At which pressure does the change in volume per atom of Rh5B4 (P6_3/mmc) reach -6.76 %, within 0.20 %? To answer this, we ran PET-OMat-S calculations in UPET. Runs exist for 5, 10, 15 and 20 GPa and for no other settings.

A first calculation at 15 GPa comes out at -5.19 %. That is too high, and one run doesn't show which way to go, so a second run follows at 5 GPa. It gives -1.93 %. A straight line through the last two runs reaches the target at about 19.8 GPa. The nearest available setting is 20 GPa, which gives -6.63 %. That result is within the tolerance, which ends the search.